**ScNbO4 (P-4m2): mean nearest-neighbour distance against pressure**

At what pressure does the mean nearest-neighbour distance of ScNbO4 (P-4m2) equal 1.9953 Å to within 0.0008 Å? This is determined by PET-OMAD-S calculations in UPET. Only the settings 0, 5, 10, 15 and 20 GPa can be computed.

The search begins at 0 GPa, where the value obtained is 2.0047 Å. It is known that pressure usually brings the atoms closer together. With the present value too high, the next run uses 10 GPa and gives 1.9956 Å. The tolerance is met, and no further runs are needed. The search took two runs.